The task is to locate the pressure for which the maximum zone-centre phonon frequency without LO shift of YSc2N3 (Immm) equals 561.44 cm⁻¹, with a tolerance of 1.00 cm⁻¹. All runs use PBE in VASP 6.6.1. Calculations are available only at 0, 2, 4, 6 and 8 GPa, so the question can be answered only for these settings.

Starting at 0 GPa, the calculation returns 533.78 cm⁻¹. Because the opening run at the extreme end of the range already produced a value below the target, the search could move in one direction only. At 4 GPa the result was 547.84 cm⁻¹. A straight line through the last two runs reaches the target at about 7.9 GPa. The nearest available setting is 8 GPa, which gives 561.23 cm⁻¹. The result is close enough to the target value of 561.44 cm⁻¹, so the search ends after three runs.